**Target band gap of SiO2 (C222_1): scan over strain along [001] under uniaxial stress**

The task was to find the strain along [001] under uniaxial stress at which the band gap of SiO2 (C222_1) reached 6.017 eV, within 0.006 eV. This was answered with calculations using LAK in VASP. The available settings were 0, +1, +2 and +3 %, and no runs were made at other values.

The search began with a run at +3 % and a result of 5.920 eV.

The opening run sat at one end of the range of settings, and its result was too low. That left settings on one side only, and the run at +2 % that followed gave 5.973 eV.

Drawing a straight line through the last two results gave about +1.2 % for the target. The run at +1 %, the nearest possible setting, gave 6.014 eV.

The value fell within the tolerance around the target of 6.017 eV, which ended the search.